### Screening crystals of three elements for a target minimum direct gap

Among 12 crystals of three elements, I looked for one with a minimum direct gap of 1.46 eV within 0.10 eV, calculating the minimum direct gap with PBEsol in GPAW for one candidate at a time. I took the crystal structures from earlier relaxations performed with r2SCAN.

The candidates and their known mean atomic masses are shown in the table below.

| candidate | mean atomic mass (u) |
|---|---|
| ZrWO5 (I4mm) | 50.7 |
| Al2GaAs3 (P3m1) | 58.1 |
| MgCd3S4 (I-42m) | 61.2 |
| PtSnSe4 (Imma) | 104.9 |
| K4ZnP2 (R-3m) | 40.5 |
| Al4As3P (Amm2) | 45.5 |
| TeSO6 (R-3) | 32.0 |
| ZnSnO3 (R3c) | 46.4 |
| PtSnS4 (Imma) | 73.7 |
| Ag3AsS4 (I-42m) | 65.8 |
| SiGeO4 (Pnc2) | 27.5 |
| YScO3 (P3m1) | 36.4 |

I chose candidates using a trend seen in earlier results for crystals of three elements: those with a higher mean atomic mass mostly have a smaller minimum direct gap.

1. My first calculation was for SiGeO4, giving 3.22 eV.
2. That is too high. Moving to a higher mean atomic mass, I calculated MgCd3S4, whose mean atomic mass is 61.2 u, and found 1.49 eV.

With this result inside the tolerance, I identified this crystal as the one sought.